### The biaxial strain in the (0001) plane at which HfTaSe4 (P-3m1) reaches the mean nearest-neighbour distance I was after

For HfTaSe4 (P-3m1), I searched for the biaxial strain in the (0001) plane that sets its mean nearest-neighbour distance to 2.6391 Å, within 0.0006 Å, using r2SCAN+D3(BJ) in GPAW. Only the following settings could be computed: 0, +0.5, +1 and +1.5 %.

My first run, at 0 %, gives 2.6283 Å. So far the value was too low. It is well established that stretching a crystal usually moves its atoms apart, so the next setting to try was +0.5 %, and it gave 2.6320 Å. Drawing a straight line through the last two results, I expect the target near +1.46 %. I ran the closest available setting, +1.5 %, and got 2.6394 Å. This falls within the tolerance, and I stopped there.